I searched for the pressure at which the density of MoSi2 (I4/mmm) comes to 6.29 g/cm³, with a tolerance of 0.02 g/cm³, running PBE in CP2K. Keep in mind that I can only compute at 0, 3, 6 and 12 GPa.

My first run was at 0 GPa, which gives 6.20 g/cm³. At this point the value is too low. Since pressure raises the density, I moved to 6 GPa, which gave 6.38 g/cm³.

The straight line through the last two results hits the target around 3.0 GPa. The closest setting is 3 GPa, and that gives 6.29 g/cm³. This is close enough to 6.29 g/cm³, so no further runs were needed.